Which of 9 crystals that contain silver has an elastic constant C11 of 60 GPa, within 10 GPa? We calculate the elastic constant C11 one candidate at a time with MACE-MPA-0+D3(BJ) in MACE. The table below lists the volume per atom for each candidate, taken from earlier calculations.

| candidate | structure | volume per atom (Å³) |
|---|---|---|
| NaAgCl2 | P4/mmm | 21.379 |
| Al5AgSe8 | F-43m | 21.387 |
| AlAgTe2 | P3m1 | 26.339 |
| NbAg3Te3Se | R3m | 30.443 |
| AgI | wurtzite | 34.461 |
| TaNbAg2O6 | R-3 | 12.310 |
| Na2InAgO2 | I4mm | 16.739 |
| InAgSe2 | P-4m2 | 27.826 |
| LaTi2AgO6 | P4/mmm | 11.832 |

We let earlier results guide the choice: for crystals that contain silver, the elastic constant C11 is mostly lower where the volume per atom is larger. AgI comes first. Its elastic constant C11 is 35 GPa. Since the value is too low, we choose InAgSe2, with a smaller volume per atom of 27.826 Å³, and obtain 65 GPa. The result satisfies the target 60 GPa, so the search ends here. It takes two runs.